Matching a target density within a set of crystals that contain platinum

Our question is which of 12 crystals that contain platinum has a density of 11.589 g/cm³, allowing a tolerance of 0.300 g/cm³. We calculate the density with MACE-MPA-0 in MACE, one candidate after another.

To guide the search, we use the mean atomic mass, which is already known for every candidate and is listed in the following table.

```
candidate      structure  mean atomic mass (u)
Pt3Ge3BC            Amm2                   103
Co4PdPt5            P4/m                   132
HgPt              P4/mmm                   198
NiPtRu2             P2/m                   114
PtIr                R-3m                   194
PtIr7SiGe7            Cm                   130
LaPtBi      half-Heusler                   181
NiCu2Pt             R-3m                    95
Ni9PdPt2          P4/mmm                    85
Pd3PtSi4              Pm                    78
Pt2Ge              P-62m                   154
Fe2Pt          CdI2 type                   102
```

We can let earlier results guide the search. Among crystals that contain platinum, those with a higher mean atomic mass have mostly also shown a higher density.

For HgPt, the first candidate, the result is 18.156 g/cm³.

This is too high, so we next try a crystal with a lower mean atomic mass: PtIr7SiGe7, whose mean atomic mass is 130 u. It gives 13.609 g/cm³.

A linear estimate from the last two results gives a mean atomic mass of about 100 u. The closest remaining candidate is Fe2Pt, at 102 u. The result is 12.358 g/cm³.

From a linear estimate based on the last two results, the target lies at a mean atomic mass of about 85 u. Among those left, Ni9PdPt2 is nearest (85 u) and gives 11.640 g/cm³.

Since this result falls within the tolerance, we have found the crystal that matches 11.589 g/cm³, after four runs.